Finding a target ionisation energy among films that contain silicon

We search 12 films that contain silicon for an ionisation energy of 5.65 eV within 0.10 eV, running RPBE in VASP on one candidate after another. These calculations use structures previously relaxed with PBEsol. For each candidate, the band gap is known from earlier calculations and appears in the following table.

```
candidate       crystal structure              film  band gap (eV)
ZrSiO4(100)                 I-4m2             7.4 Å          3.141
SiGeSn(100)                  Ima2   6.2 Å, H-capped          1.283
Si5Ge(100)                  I-4m2   7.8 Å, H-capped          1.243
BaSiN2(001)                  Cmce            11.3 Å          1.916
SiGeSn2(11-20)                R3m   6.4 Å, H-capped          1.245
Si3N4(0001)                P6_3/m             7.3 Å          1.926
SiGeO4(001)                  P2_1            21.1 Å          2.761
Si3Ge(11-20)                  R3m   7.8 Å, H-capped          1.249
Ca4SiGe(101)               P4/mmm            16.4 Å          0.623
WSiO4(110)                 I4_1md             8.7 Å          0.400
Al4SiO8(001)                 C2/m            22.1 Å          2.742
SiC(10-10)                 P6_3mc  10.7 Å, H-capped          2.591
```

The choice draws on earlier results for films that contain silicon: where the band gap is larger, the ionisation energy is mostly higher as well.

We start with Si5Ge(100), which gives 4.66 eV.

To raise the value, we pick a crystal with a larger band gap, BaSiN2(001) at 1.916 eV. It gives 3.11 eV.

Against expectation, BaSiN2(001) shifts the result away from the target. We conclude that band gap alone does not control it and continue. To raise the value, we pick a crystal with a larger band gap, ZrSiO4(100) at 3.141 eV. It gives 5.62 eV.

That value meets the target, which identifies this crystal and ends the search.